# Finding the strain along [111] under uniaxial stress that gives BeS (zinc blende) the wanted mean nearest-neighbour distance

For BeS (zinc blende), the mean nearest-neighbour distance should come to 2.060 Å, within 0.002 Å, and the task is to find the strain along [111] under uniaxial stress that does this. Calculations are made with PET-OMAD-S in UPET. The setup allows runs at -3, -1.5, 0, +1.5 and +3 %, with no settings in between or beyond these.

I start at 0 %, which gives 2.096 Å. So far the result is too high. It is known that stretching a crystal usually moves its atoms apart. That points to -3 % as the next setting, and it gives 2.060 Å. This meets the target of 2.060 Å within the tolerance, which ends the search.